Tuning the strain normal to the plane of CaHfAs2 (R-3m) by biaxial strain in the (0001) plane

The target is a strain normal to the plane of 0.76 % for CaHfAs2 (R-3m), with a tolerance of 0.08 %. The biaxial strain in the (0001) plane is varied between runs, each calculated with rev-vdW-DF2 in CP2K. At settings other than -1, -0.5, +0.5 and +1 %, no runs could be done.

Starting at +1 %, one obtains -0.79 %. The current result is too low, and a crystal that is stretched in a plane usually gets thinner across it. This fixes the side on which the next setting is chosen. At -0.5 % the calculation gives 0.39 %.

Drawing a straight line through the two most recent results gives an estimate of about -0.97 %. At the nearest available setting, -1 %, the value is 0.78 %. Since this value satisfies the tolerance, the search terminates after three runs.